At which biaxial strain in the (001) plane does the mean nearest-neighbour distance of SnO2 (P4_2/mnm) reach 2.0687 Å, within 0.0001 Å? Calculations with rigid-ion Morse in LAMMPS answer this. Calculations are available only at the following settings: 0, +1.2, +2.4 and +3.6 %.

At 0 %, the result is 2.0393 Å.

So far the result is too low. It is known that stretching a crystal usually moves its atoms apart. The search therefore continues with +2.4 % and obtains 2.0684 Å.

Moving further in the same direction, to +3.6 %, gives 2.0689 Å.

Neither +2.4 % nor +3.6 % gives a result within the tolerance, although the target of 2.0687 Å falls between them and no setting lies in between. Of the two, +3.6 % comes closer, with 2.0689 Å. A straight line through both results meets the target at roughly +3.1 %.

The following table summarises each of these runs in the order in which they were made.

```
strain (%)  mean nearest-neighbour distance (Å)
0                                        2.0393
2.4                                      2.0684
3.6                                      2.0689
```